This search varies the share of Al replaced by Ga for Al5InAs5P (Cm). The target is a lattice parameter b of 4.0280 Å, give or take 0.0060 Å. The calculations use GFN1-xTB in tblite. The runs are limited to 0, 40, 60, 80 and 100 %.

The first run, at 80 %, gives 4.0754 Å. This is too high. One run does not show which way to go. A second run at 100 % gives 4.0835 Å. That step was in the wrong direction. A run on the other side, at 60 %, gives 4.0579 Å. A straight line through the two latest points suggests 13 %. Running at 0 %, as close as the settings allow, gives 4.0099 Å. By a linear estimate, the target lies at about 23 %. The next run is at 40 %, the nearest available setting. It yields 4.0408 Å. Between 0 % and 40 % the result passes the target of 4.0280 Å. Still, neither setting comes within the tolerance. We report 40 %, with 4.0408 Å, as the closest. The target would be reached at about 23 % on a straight line between them.